The minimum direct gap of TlGeI3 (R3m) as a function of strain along [0001] under uniaxial stress

The aim is to find, by calculation with LDA in Quantum ESPRESSO 7.5, the strain along [0001] under uniaxial stress for which the minimum direct gap of TlGeI3 (R3m) equals 0.93 eV within 0.01 eV. The structures used here are those obtained from a preceding relaxation with r2SCAN. Calculations are available at -0.8, 0, +0.8 and +1.6 % and at no other settings.

We begin at 0 %, where the calculation yields 0.97 eV.
Because one result cannot indicate the direction, and this one lies above the target, a second point at +1.6 % is calculated. It comes out at 1.05 eV.
The linear estimate from the last two runs is about -0.80 %, and the nearest available setting, -0.8 %, yields 0.93 eV.
The target of 0.93 eV is thereby met within the tolerance, after three runs in all.